### Tuning the Debye temperature of SnTe (rock salt) by share of Sn replaced by Ca

At what share of Sn replaced by Ca does SnTe (rock salt) attain a Debye temperature of 229.89 K, to within 1.00 K? Calculations with LDA in SIESTA are used to answer this. Calculations are available only at the following settings: 25, 50, 75 and 100 %.

At 100 %, the initial calculation yields 261.67 K.

The first run lay at the limit of the available settings, and its value is too high. Of the settings left, 50 % is taken next. The result is 229.69 K.

This agrees with the target of 229.89 K within the tolerance, and the search ends after two runs.